Dependence of the lattice parameter a of BaZrO3 (cubic perovskite) on the share of Zr replaced by Hf and choice of a working point

At which share of Zr replaced by Hf does the lattice parameter a of BaZrO3 (cubic perovskite) reach 4.208 Å, within 0.002 Å? This is answered by calculations with MACE-MPA-0+D3(BJ) in MACE. Within this protocol, a run can be made at each of 0, 25, 50 and 75 %, and at no setting outside this list.

Starting at 0 %, the result is 4.233 Å. The value obtained at the extreme setting used first is too high. This leaves only the settings on one side to be examined, beginning with 25 %, for which the calculation gives 4.221 Å.

Assuming a straight-line dependence through the last two runs, the target would be met at about 52 %. At 50 %, the nearest available setting, the result is 4.208 Å. The result lies close enough to the target of 4.208 Å, and the search stops after three runs.